## The Debye temperature of crystals of three elements: finding a match to a target

The task: find which of 14 crystals of three elements reaches a Debye temperature of 948 K, within 30 K, calculating one candidate at a time with r2SCAN+rVV10 in the unnamed code. The table lists the known mean atomic mass of every candidate.

```
candidate  structure  mean atomic mass (u)
Ge7SnTe4          Cm                    95
Sc3InN4         Pmmm                    38
Ca2PbO4         Pbam                    50
Ti4CN3         Pm-3m                    31
Zn2TeSe         P3m1                    84
SrBi2O6        P-31m                    67
ZrNiF6         Fm-3m                    33
Sn3PbTe4       Pm-3m                   134
Lu2Hf2O7       Fd-3m                    74
SnPbTe2       P4/mmm                   145
ZrSi3O8         Cmmm                    25
Al2CdS4       spinel                    42
YSc2N3         P-3m1                    37
BaMg4Si3      P4/mmm                    40
```

For crystals of three elements, earlier results link a higher mean atomic mass to lower values of Debye temperature in most cases, which guides the choice of candidate. For Ca2PbO4, the first candidate, the Debye temperature is 437 K. Too low. Moving to a lower mean atomic mass, the next candidate is ZrSi3O8 (25 u), which yields 941 K. This is the crystal that was looked for, and the search ends.